Which of 9 crystals that contain cerium has an elastic constant C12 of 54 GPa, within 4 GPa? Candidates are calculated one at a time, using SevenNet-0 in SevenNet 0.13.0.

The table lists the formation energy for each candidate. The values come from earlier calculations.

| candidate | formation energy (eV/atom) |
|---|---|
| CeLuSn6 (P4/mmm) | -0.449 |
| Ce2InO2 (I4/mmm) | -2.450 |
| CeNiAs (P6_3/mmc) | -1.057 |
| Ce2YScO6 (P3m1) | -3.369 |
| SrCeO3 (P3m1) | -3.146 |
| Ce2YO3 (P-3m1) | -2.905 |
| Ce2AsO2 (I4/mmm) | -2.716 |
| CeCdCuO4 (I4mm) | -1.822 |
| Ce2GdO3 (P-3m1) | -2.908 |

The choice is guided by earlier results for crystals that contain cerium. There, a higher formation energy usually means a lower elastic constant C12.

Ce2GdO3 is calculated first. It gives 122 GPa. Too high. CeNiAs, with a higher formation energy of -1.057 eV/atom, comes next. It yields 122 GPa. The result exceeds the target. So the search moves to a higher formation energy, picking CeLuSn6 (-0.449 eV/atom). The result is 53 GPa. This is the crystal sought. The search ends.